Question: which of 11 crystals that contain lutetium has a density of 6.79 g/cm³, within 0.40 g/cm³? The density is calculated for one candidate at a time, with PBE in CP2K.

Already available for all candidates is the mean atomic mass:

| candidate | mean atomic mass (u) |
|---|---|
| LuPt3 (Cu3Au type) | 190.05 |
| LuAlO3 (R32) | 49.99 |
| LaLuO3 (C2/m) | 72.38 |
| LuOs3B2 (P6/mmm) | 127.88 |
| Lu2InPd2 (P4/mbm) | 135.52 |
| LuTaO4 (I-4m2) | 69.99 |
| Lu2Y2SO5 (C2) | 63.98 |
| LuAl2BiO6 (Fm-3m) | 53.39 |
| LuScTa2O8 (Cm) | 59.15 |
| LuNbSi2O8 (I-4m2) | 37.67 |
| LuYF6 (P2/m) | 47.23 |

For crystals that contain lutetium, earlier results link a higher mean atomic mass with a higher density in most cases. Candidates are picked with this in mind.

1. For Lu2InPd2, taken first, the density is 10.49 g/cm³.
2. The result is above target. Next comes LaLuO3, whose mean atomic mass is lower at 72.38 u, and it gives 7.95 g/cm³.
3. The last two results, joined by a straight line, point to a mean atomic mass of about 43.54 u. Taking LuYF6, at 47.23 u, gives 5.33 g/cm³.
4. Drawing a straight line through the two latest points gives a mean atomic mass of roughly 61.24 u. LuScTa2O8, with 59.15 u, is nearest and yields 6.83 g/cm³.

LuScTa2O8 meets the target with 6.83 g/cm³, after four runs.